### Search over strain along [11-20] under uniaxial stress for a target density in GaInSb2 (P3m1)

The question was at which strain along [11-20] under uniaxial stress the density of GaInSb2 (P3m1) reaches 5.706 g/cm³, within 0.006 g/cm³. We answered it with PET-OMAD-S calculations in UPET. Only the settings -3, -2, -1 and 0 % were available for the runs.

A first run was made at −1 % and gave 5.662 g/cm³. Because stretching a crystal usually lowers its density and the last result was too low, the next setting followed directly: −2 %. Its run gave 5.690 g/cm³. A straight line through the last two runs reached the target at about −2.6 %. The nearest available setting was −3 %, which gave 5.719 g/cm³. Neither −3 % nor −2 % gave a result within the tolerance, although 5.706 g/cm³ lay between their results and no setting exists between them. The nearer one was −3 %, at 5.719 g/cm³. Interpolating linearly gave roughly −2.6 % for the target.